# Finding the biaxial strain in the (010) plane that gives Al3Ni2Cu3 (C2/m) the wanted volume per atom

The goal is a volume per atom of 12.653 Å³, within 0.030 Å³, for Al3Ni2Cu3 (C2/m). The setting to adjust is the biaxial strain in the (010) plane, and each run uses r2SCAN in VASP. The settings that can be run are -1.5, 0, +1.5 and +3 %, and nothing in between.

The first run, at 0 %, gives 12.218 Å³. So far the result is too low, and it is known that stretching a crystal usually gives it more volume. The search therefore continues with +3 % and obtains 12.640 Å³. Since this is within the tolerance, no further runs are needed. In total the search took two runs.